Adjusting pressure to reach a target lattice parameter a in LiSbO2 (P3m1)

This search looks for the pressure that brings the lattice parameter a of LiSbO2 (P3m1) to 3.822 Å within 0.002 Å. All runs use PBE+D3(BJ) in VASP. We can run the calculations at 0, 1, 2 and 4 GPa, and at no other settings.

The first run, at 0 GPa, gives 3.833 Å.

At present the value is too high. Physics tells us that pressure usually shortens the lattice parameters, so 1 GPa comes next. Its result is 3.823 Å.

Being within the tolerance, this result concludes the search.